**Screening crystals that contain tungsten for a chosen formation energy**

Target: a formation energy of -0.7617 eV/atom (tolerance 0.0300 eV/atom) among 14 crystals that contain tungsten. I run rev-vdW-DF2 in VASP on one candidate after another. The candidates with their known mean atomic mass:

| candidate | mean atomic mass (u) |
|---|---|
| Ta2W2Te7Se (Pm) | 142 |
| WMoTeS3 (Pm) | 84 |
| W2Sn2Te5Se3 (P3m1) | 123 |
| WSi2GeO8 (I-42m) | 37 |
| V3WTe6Se2 (P3m1) | 105 |
| NbWSe4 (C2/m) | 99 |
| Ti3WTe6Se2 (P3m1) | 104 |
| ReWTe2S2 (Pmn2_1) | 115 |
| W3MoTe2Se2S4 (Pm) | 99 |
| ReWMo2S8 (Pmm2) | 68 |
| WAsI (P-6m2) | 129 |
| W3MoTe6Se2 (Pm) | 131 |
| VWP2Cl2 (P-6m2) | 61 |
| WSnS4 (Pmn2_1) | 72 |

Among crystals that contain tungsten, a higher mean atomic mass has mostly gone with a higher formation energy in earlier results, so I let the mean atomic mass guide my choice.

First candidate: NbWSe4. Its formation energy comes out as -0.7046 eV/atom. That is above the target. I move to a lower mean atomic mass and take WMoTeS3 (84 u), which gives -0.7636 eV/atom. This is the crystal sought. Search finished after two runs.